Finding the pressure that gives AlNiCu2 (F-43m) a chosen maximum zone-centre phonon frequency without LO shift

At which pressure does the maximum zone-centre phonon frequency without LO shift of AlNiCu2 (F-43m) reach 341 cm⁻¹, within 1 cm⁻¹? Calculations with WC in SIESTA answer this. Calculations are available only at 0, 1.5, 3 and 6 GPa.

At 0 GPa, the first run gives 330 cm⁻¹.
Too low at the end of the range: the first run leaves only one side to search. Running 1.5 GPa next gives 333 cm⁻¹.
A straight line through the last two runs reaches the target at about 5.5 GPa. The nearest available setting, 6 GPa, gives 341 cm⁻¹.
This meets the target of 341 cm⁻¹ within the tolerance after three runs.